Determination of the pressure at which CF4 (C2/c) attains a specified minimum direct gap

The pressure at which the minimum direct gap of CF4 (C2/c) reaches 10.50 eV, within 0.01 eV, is sought. It is determined by calculations with r2SCAN+D4 in VASP. Structural relaxation was carried out in advance with HSE06+D3. The available settings are restricted to 0, 0.5, 1 and 1.5 GPa.

At 1 GPa, a value of 10.59 eV is obtained.

As the result is too high and a single run does not indicate the direction, a second calculation is performed at 0.5 GPa, yielding 10.50 eV.

The tolerance is met, and no further runs are needed. In all, two runs were made.